For CoNi3Si4 (Pmc2_1), we want to find the biaxial strain in the (001) plane at which the density comes to 5.819 g/cm³, within 0.007 g/cm³. We answer this with calculations using PBE in VASP. Before we look for an answer, keep in mind that calculations can only be run at a fixed set of settings, namely 0, +0.8, +1.6 and +2.4 %.

To start, we run the calculation at 0 %. It gives 5.957 g/cm³.

The value so far is too high. We know that stretching a crystal usually lowers its density, so the next setting should lie on the side this points to. We try +1.6 %, which gives 5.865 g/cm³.

A straight line through the last two runs reaches the target at about +2.40 %. The nearest setting available is +2.4 %, and it gives 5.815 g/cm³.

This is within the tolerance, so we stop. In total the search needed three runs.

The following table gathers the runs we have just walked through, from first to last.

```
strain (%)  density (g/cm³)
0                     5.957
1.6                   5.865
2.4                   5.815
```